### Among crystals that contain carbon, one with the right band gap

Which of 8 crystals that contain carbon has a band gap of 3.9 eV, within 0.1 eV? To find out, the band gap is calculated with PBE0 in VASP 6.6.1, one candidate at a time. All geometries had first been relaxed with HSE06+D3, a different method from the one used here. The mean atomic masses of all candidates are known from the start:

| candidate | structure | mean atomic mass (u) |
|---|---|---|
| H4CN2O | Pnma | 7.51 |
| Te2C | Pnma | 89.07 |
| CO2 | Pnma | 14.67 |
| H4SeCN2 | Pmc2_1 | 15.38 |
| TeH4CN2 | Pnma | 21.46 |
| Se2C | Pnma | 56.65 |
| H4CSN2 | Pmc2_1 | 9.51 |
| CS2 | Pnma | 25.38 |

Earlier results for crystals that contain carbon show that those with a higher mean atomic mass mostly have a smaller band gap. This guides the choice of the next candidate.

We begin with TeH4CN2. Its band gap comes out as 4.3 eV.

Since the result is too high, the search turns to Se2C, whose mean atomic mass is higher at 56.65 u. Its result is 3.9 eV.

Se2C meets the target with 3.9 eV, after two runs.